There are 10 crystals of space group Imm2 to choose from. The aim is a minimum direct gap of 0.24 eV, within 0.05 eV. Candidates are calculated one after the other with PW91 in FLEUR. The structures used here come from an earlier relaxation with PBEsol.

Below, the candidates appear with their known mean atomic mass.

\begin{tabular}{lr}
\hline
candidate & mean atomic mass (u) \\
\hline
BeCd2SeS2 & 63 \\
YScInN3 & 48 \\
MgCd2SeS2 & 65 \\
SiGe2 & 58 \\
Mg2Hg3Te5 & 129 \\
Si4GeSn & 51 \\
ScAlInN3 & 38 \\
Mg2Hg3Se5 & 105 \\
ZnCd2SeS2 & 72 \\
Al3As2P & 44 \\
\hline
\end{tabular}

For crystals of space group Imm2, earlier results indicate that the mean atomic mass and the minimum direct gap tend to move in opposite directions. This informs which candidate to try.

We begin with Al3As2P. The result is 1.60 eV.

Too high. We move to a higher mean atomic mass and select Mg2Hg3Se5, with 105 u. There the value is 0.27 eV.

This is the crystal we were looking for.